Finding the biaxial strain in the (0001) plane that gives Mg (hcp) the wanted c-axis product of resistivity and mean free path

The question addressed here is at which biaxial strain in the (0001) plane the c-axis product of resistivity and mean free path of Mg (hcp) reaches 10.896 ×10⁻¹⁶ Ω m², within 0.100 ×10⁻¹⁶ Ω m², and calculations with the unnamed plane-wave code at the r2SCAN level are used to answer it. In practice this question can only be addressed at -3, -1.5, 0, +1.5 and +3 %, since these are the only settings at which runs are possible.

The first run, at -1.5 %, gives 9.249 ×10⁻¹⁶ Ω m². Being too low, the value calls for a second run to find the direction, and at +1.5 % this yields 10.331 ×10⁻¹⁶ Ω m².

On a linear estimate the target lies at about +3.1 %, and at +3 %, the nearest setting available, one obtains 10.927 ×10⁻¹⁶ Ω m². This lies within the tolerance, and the search ended there.